The biaxial strain in the (001) plane required for a chosen strain normal to the plane in Ga3Sb2As (I-4m2)

At which biaxial strain in the (001) plane does the strain normal to the plane of Ga3Sb2As (I-4m2) come to 2.7 %, to within 0.3 %? We answer this question with PBEsol calculations in VASP. Runs may be carried out at -3, -1.5, +1.5 and +3 %, and at no other settings.

Starting at -1.5 %, we obtain 1.4 %. We know from physics that a crystal that is stretched in a plane usually gets thinner across it. With the present value too low, the appropriate next setting is -3 %, and the calculation there gives 2.7 %. The value 2.7 %, found at -3 %, satisfies the condition, and the search is complete after two runs.